The pressure at which the change in volume per atom of Li2TaNbO6 (R3) reaches −5.77 % within 0.30 % is sought. It is determined by PBE calculations with the unnamed code. Calculations can be carried out only at 2.5, 5, 7.5 and 10 GPa.

The calculation at 7.5 GPa yields −7.79 %.

This is too low, and the direction is not yet known, so a second run is made at 2.5 GPa. It gives −3.04 %.

Linear estimation from the last two runs gives about 5.4 GPa. The run is made at 5 GPa, the closest available, with the result −5.59 %.

The target of −5.77 % is thus met within the tolerance, and the search is concluded after three runs.